For SiC (wurtzite), we search for the pressure that gives a band gap of 1.98 eV, with a tolerance of 0.01 eV. The calculations use PBEsol in Quantum ESPRESSO. Runs can only be done at the following settings: 0, 5, 10, 15 and 20 GPa.

The first setting is 0 GPa, which gives 2.12 eV. The first run, at the outermost setting, gave a value that is too high. With that, the search can only move in one direction. Next comes 5 GPa, with a result of 2.08 eV. Still short of the target, though moving the right way. At 10 GPa, further along, the result is 2.05 eV. Fitting a straight line to the last two points gives about 21.7 GPa. The closest setting we can use is 20 GPa, with a result of 1.98 eV. That is close enough to 1.98 eV, and the search ends after four runs.